Target: maximum zone-centre phonon frequency without LO shift of 596.30 cm⁻¹, tolerance 10.00 cm⁻¹, among 13 crystals that contain yttrium. Maximum zone-centre phonon frequency without LO shift is computed per candidate, using PBE in the unnamed code.

For each candidate, bulk modulus is already known from earlier calculations:

| candidate | bulk modulus (GPa) |
|---|---|
| Y5Si3Ge (P6_3/mcm) | 71.6 |
| YInO3 (R32) | 143.3 |
| Y2Sc3GaN6 (R3) | 130.9 |
| Y2ScAlO6 (R3) | 158.3 |
| Y3ScHg4 (Im-3m) | 67.3 |
| YGaN2 (P-4m2) | 126.0 |
| YIn2N3 (P-3m1) | 156.1 |
| YSc3InN5 (R3m) | 180.9 |
| YScSi (I4/mmm) | 74.3 |
| YSc4InN6 (C2) | 181.7 |
| Y6AlN7 (C2/m) | 158.0 |
| Y2SiGeO7 (Cm) | 128.2 |
| YSc4N5 (I4/mmm) | 184.6 |

Earlier results for crystals that contain yttrium show that a higher bulk modulus mostly comes with a higher maximum zone-centre phonon frequency without LO shift. This guides the choice of candidate.

The first crystal calculated is Y6AlN7, with a maximum zone-centre phonon frequency without LO shift of 564.89 cm⁻¹.

Result too low. Next candidate YSc3InN5, bulk modulus 180.9 GPa, higher than before. Result 603.74 cm⁻¹.

That matches the target of 596.30 cm⁻¹, so this crystal is the answer. Search closed after two runs.